One of 10 crystals that contain carbon is to be found whose elastic constant C12 is 151.69 GPa, to within 5.00 GPa. PET-OMat-S calculations in UPET treat one candidate at a time. The formation energy of each candidate is known from earlier calculations and listed below.

| candidate | structure | formation energy (eV/atom) |
|---|---|---|
| RbAgC2N2 | R-3 | -0.101 |
| ZrCrCN | R3m | -0.723 |
| VCr5C4 | P-3m1 | -0.049 |
| Hf3Al2W3C4 | P3m1 | -0.489 |
| ScIn3C3 | P-6m2 | 0.933 |
| HfVMoC2 | R3m | -0.474 |
| Cr4AlGeC2 | P-6m2 | -0.164 |
| Si2GeC3 | I-4m2 | -0.048 |
| Hf2ZnC | P6_3/mmc | -0.609 |
| Zr2Nb2CrC5 | R-3m | -0.520 |

In earlier results for crystals that contain carbon, formation energies and elastic constants C12 mostly move in opposite directions. A higher formation energy thus suggests a lower elastic constant C12. The search starts with ScIn3C3, which gives 89.58 GPa. Since the value is too low, the next candidate has a lower formation energy: Si2GeC3, with -0.048 eV/atom. Result: 19.05 GPa. Si2GeC3 moved the result away from the target, against the rule of thumb. So formation energy is not all that counts. The search continues. Since the value is too low, the next candidate has a lower formation energy: ZrCrCN, with -0.723 eV/atom. Result: 150.22 GPa. That is the crystal we were looking for, found after three runs.